To find which of 13 gallium vacancies reaches a defect formation energy of 2.17 eV within 0.20 eV, the defect formation energy is calculated for one candidate after another with MACE-MPA-0 in MACE. Earlier calculations give the outward shift of the neighbours of each candidate:

| candidate | crystal structure | defect | mean outward shift of neighbours (Å) |
|---|---|---|---|
| Al3Ga2InN6 | P3m1 | Ga vacancy (site 1 of 2), cell of 35 atoms | 0.22 |
| YGaO3 | R32 | Ga vacancy, cell of 39 atoms | 0.19 |
| Ga2CS | P3m1 | Ga vacancy (3-fold site), +2% biaxial strain in the (0001) plane, cell of 35 atoms | 0.38 |
| GaInSbAs | P3m1 | Ga vacancy (next to 4 As), cell of 35 atoms | -0.07 |
| AlGaCu2O4 | P-3m1 | Ga vacancy, cell of 31 atoms | 0.11 |
| AlGa4InSb6 | P3m1 | Ga vacancy (site 1 of 4), cell of 35 atoms | -0.25 |
| Al2Ga2GeO8 | C2/m | Ga vacancy, cell of 25 atoms | 0.12 |
| Al2GaBAs4 | Pm | Ga vacancy, cell of 31 atoms | -0.21 |
| AlGa4AsP4 | Cm | Ga vacancy (site 3 of 4), cell of 29 atoms | -0.12 |
| Ga3Sb2As | Imm2 | Ga vacancy (next to 1 As and 3 Sb), cell of 29 atoms | -0.29 |
| Ga4In2As3N3 | P3m1 | Ga vacancy (site 4 of 4), cell of 35 atoms | 0.67 |
| Sc2GaN3 | P3m1 | Ga vacancy (site 1 of 2), cell of 35 atoms | 0.57 |
| AlGa5P2N4 | P3m1 | Ga vacancy (site 1 of 5), cell of 35 atoms | -0.14 |

In earlier results for gallium vacancies, the defect formation energy is mostly higher when the outward shift of the neighbours is larger. This is used to choose the next candidate. First calculated: the Ga vacancy in AlGa4InSb6, at 1.52 eV. Too low. The next choice is the Ga vacancy in AlGa5P2N4, whose outward shift of the neighbours is larger at -0.14 Å. It yields 0.43 eV. The Ga vacancy in AlGa5P2N4 does not follow the rule of thumb: its result moved away from the target. Other factors besides outward shift of the neighbours play a part. Since the value is below the target, a candidate with a larger outward shift of the neighbours follows: the Ga vacancy in AlGaCu2O4, at 0.11 Å. Result: 6.06 eV. The straight line through the last two results reaches the target at an outward shift of the neighbours of about -0.06 Å, and the Ga vacancy in GaInSbAs (-0.07 Å) is closest among those left. It gives 2.10 eV. It matches the target of 2.17 eV. Search complete after four runs.